## SiGe3 (P-4m2): finding the biaxial strain in the (001) plane that gives the wanted density

Our target is a density of 4.53 g/cm³ for SiGe3 (P-4m2), within 0.02 g/cm³. We vary the biaxial strain in the (001) plane and calculate each setting with PBE in CP2K. At present the workflow accepts just the settings -3, -1.5, 0, +1.5 and +3 %.

The first result is 4.28 g/cm³, at +3 %. The last run leaves the value too low. It is known that stretching a crystal usually lowers its density. Accordingly, the next run takes +1.5 %, giving 4.36 g/cm³. The last two runs define a straight line that meets the target at roughly -1.7 %. We take -1.5 %, the nearest available setting, and obtain 4.54 g/cm³. This falls within the tolerance, which completes the search in three runs.